At what strain along [100] under uniaxial stress does the transverse strain of TaW2 (Fmmm) reach -0.6 %, within 0.1 %? We answer this with calculations using EAM in LAMMPS. Only the following settings are available for runs: -2, -1, +1 and +2 %.

A first calculation at -1 % yields 0.3 %. Our current result is too high. We know that a crystal that is stretched in one direction usually shrinks across it, and this tells us to move to +1 %. There the value is -0.3 %. From a straight line through the last two points we estimate +2.0 %. The closest setting available is +2 %, giving -0.6 %. The value falls within the tolerance, so no further runs are needed. In all, the search took three runs.

The table below lists every run described above, in the order in which it was carried out.

\begin{tabular}{lr}
\hline
strain (\%) & transverse strain (\%) \\
\hline
-1 & 0.3 \\
1 & -0.3 \\
2 & -0.6 \\
\hline
\end{tabular}